The task is to find, among 13 films that contain titanium, one with an electron affinity of 5.155 eV, within 0.100 eV. Candidates are calculated one by one with HSE06 in VASP 6.6.1. The geometries used here were relaxed with PBEsol first.

Earlier calculations give the band gap for each candidate. The values are listed below.

\begin{tabular}{lrrr}
\hline
candidate & crystal structure & film & band gap (eV) \\
\hline
TiPtSi(010) & Pnma & 3.8 Å & 0.2 \\
TiGeO4(001) & I4\_1/a & 5.1 Å & 4.5 \\
ZrTiS4(010) & P2\_1/m & 5.5 Å & 1.3 \\
TiSiC2(11-20) & R3m & 6.3 Å & 1.6 \\
CaTiO3(001) & Pnma & 5.3 Å & 4.6 \\
Ti2SeO3(001) & – & 9 Å, Se at the surface & 2.7 \\
CsRbTiF6(11-20) & P3m1 & 9.1 Å & 6.5 \\
TiC(110) & zinc blende & 14.9 Å & 0.8 \\
BaSrTiO4(100) & I4mm & 9.8 Å & 3.2 \\
ZrTiO4(100) & I-4m2 & 9.7 Å & 3.9 \\
TiSnS4(110) & Imma & 7.5 Å & 1.4 \\
Sc2TiSiO7(010) & Cm & 13.0 Å & 5.6 \\
BaTiSe3(11-20) & P3m1 & 4.5 Å & 2.5 \\
\hline
\end{tabular}

Earlier work on films that contain titanium links band gap to electron affinity. A larger band gap mostly comes with a smaller electron affinity. The choice of candidates follows this.

ZrTiO4(100) is calculated first and gives 3.438 eV.

The result is below the target, so we pick a crystal with a smaller band gap. This is TiSnS4(110), with 1.4 eV. It yields 5.203 eV.

This crystal meets the target. No further candidates are needed.